# Finding a crystal with a given formation energy among crystals of four elements

This section searches 16 crystals of four elements for one with a formation energy of −1.07 eV/atom, to within 0.09 eV/atom. Candidates are calculated one at a time with PBEsol in VASP.

The following table collects the mean nearest-neighbour distance of every candidate, taken from earlier calculations.

```
candidate,mean nearest-neighbour distance (Å)
AlFe3Co2Ni2 (I4mm),2.42
TaNbBi2O8 (P2),2.00
KYMo2O6 (P4/mmm),2.11
Ta5NbCo2S12 (P321),2.33
Pd2PtIrGe4 (Pm),2.46
Mn3Ga2Co6Si (I4/mmm),2.41
AlNiCuRh (Pmm2),2.53
CeLuMgGe2 (Cmmm),2.75
MoGeSnC (P3m1),2.16
ZnGa2Se2S2 (C2),2.33
BaSr3Zr2O8 (Amm2),2.18
Cu2Ag3PdSn2 (Pm),2.75
AlHgNO (Pmma),1.86
CdAg2SnS4 (Ama2),2.45
Ti2Al3AgRu4 (P4mm),2.58
Sr2ZnPdO4 (P4/mmm),2.05
```

Among crystals of four elements, earlier results show that those with a larger mean nearest-neighbour distance mostly also have a higher formation energy. This trend guided the choice of candidates.

Starting with Mn3Ga2Co6Si, the calculated formation energy is −0.34 eV/atom. The value exceeds the target, and the search therefore moves to a smaller mean nearest-neighbour distance. For BaSr3Zr2O8, with a mean nearest-neighbour distance of 2.18 Å, the result is −3.21 eV/atom. With the result too low, Ta5NbCo2S12 is chosen next for its larger mean nearest-neighbour distance of 2.33 Å. It gives −1.11 eV/atom. The result agrees with the target of −1.07 eV/atom within the tolerance, and the search among the crystals ends here.